Biaxial strain in the (0001) plane as a means of setting the mean nearest-neighbour distance of Al5Ni2 (R-3m)

The question addressed here is what biaxial strain in the (0001) plane gives Al5Ni2 (R-3m) a mean nearest-neighbour distance of 2.5437 Å, allowing a deviation of 0.0005 Å. It is answered by calculations with EAM in LAMMPS. Only the following settings can be computed: -0.8, 0, +0.8 and +1.6 %.

The first run, at 0 %, gives 2.5373 Å.

The result up to this point is too low. Given that stretching a crystal usually moves its atoms apart, the setting +1.6 % is taken next, and it gives 2.5439 Å.

The tolerance is satisfied with this run, which concludes the search after two runs.